### Volume per atom of SiGeO4 (P2_1) as a function of biaxial strain in the (100) plane

For SiGeO4 (P2_1), I searched for the biaxial strain in the (100) plane that gives a volume per atom of 14.62 Å³, within 0.04 Å³. The runs used PBE in CP2K. The runs are limited to -3, -2, -1 and 0 %.

I started at -1 %. That gives 14.93 Å³. Right now the value is too high. Since stretching a crystal usually gives it more volume, I moved to -2 %. The value there is 14.63 Å³. This one is within the tolerance. The search is finished.